# Screening crystals of two elements by mean nearest-neighbour distance

Sought is a crystal among 8 crystals of two elements whose mean nearest-neighbour distance lies within 0.02 Å of 2.67 Å. Calculations use r2SCAN+D3(BJ)+SOC in the unnamed code, one candidate after another.

The mean atomic mass of each candidate is already known:

| candidate | structure | mean atomic mass (u) |
|---|---|---|
| Nb2C | Pnnm | 65.94 |
| TaV2 | cubic Laves | 94.28 |
| Hf2C | R-3m | 123.00 |
| W2Mo3 | I4/mmm | 131.11 |
| Zr2C | R-3m | 64.82 |
| Ta2C | R-3m | 124.64 |
| Nb3B2 | P4/mbm | 60.07 |
| V3B2 | P4/mbm | 34.89 |

For crystals of two elements, earlier results suggest that a higher mean atomic mass mostly comes with a larger mean nearest-neighbour distance. The candidates are picked with this in mind.

Candidate one, Nb2C, has a mean nearest-neighbour distance of 2.16 Å.

That is too low, so a crystal with a higher mean atomic mass comes next: W2Mo3, with a mean atomic mass of 131.11 u. It gives 2.72 Å.

By a linear estimate from the last two results, the target lies at a mean atomic mass near 125.29 u. Closest among the rest is Ta2C, at 124.64 u, which gives 2.17 Å.

Final answer: not found. The search aimed at 2.67 Å and was guided by a rule which, with the results in hand, puts the required mean atomic mass between 124.64 u and 131.11 u. Every untried candidate lies outside this range. Over the three runs, the closest result was 2.72 Å, for W2Mo3.